**In search of the right strain along [110] under uniaxial stress: the minimum direct gap of AlAs (zinc blende)**

Using HSE06 in VASP, I looked for the strain along [110] under uniaxial stress at which the minimum direct gap of AlAs (zinc blende) equals 2.782 eV to within 0.010 eV. The structures themselves come from an earlier relaxation with PBEsol. I could only run the calculations at -3.6, -2.4, -1.2 and 0 %, so the answer has to come from those settings.

My first run, at 0 %, gives 2.849 eV. At the edge of the available range, the first setting gives a value above the target. The search is thus restricted to one side. Setting -1.2 % is tried next and yields 2.816 eV. The linear estimate from the last two runs is about -2.4 %. The nearest setting I can use is -2.4 %, which gives 2.761 eV. No available setting meets the target of 2.782 eV within the tolerance. It sits between the results for -2.4 % and -1.2 %, which are neighbours, and the nearer one is -2.4 % at 2.761 eV. Interpolating linearly between the two puts the target at about -1.9 %.